The biaxial strain in the (0001) plane at which the in-plane stress of Zr2InC (P6_3/mmc) reaches −4.180 GPa, within 0.800 GPa, is determined from MACE-MPA-0 calculations performed with MACE. Calculations were restricted to -3, -1.5, +1.5 and +3 %.

A value of 3.689 GPa results from the initial calculation at +1.5 %. −1.5 % was tried next, because the value so far was too high and more stretching needs more tensile stress. It gave −4.261 GPa. The result falls within the tolerance, and the search was terminated at this point. The setting corresponding to exactly −4.180 GPa is estimated by interpolation at roughly −1.47 %.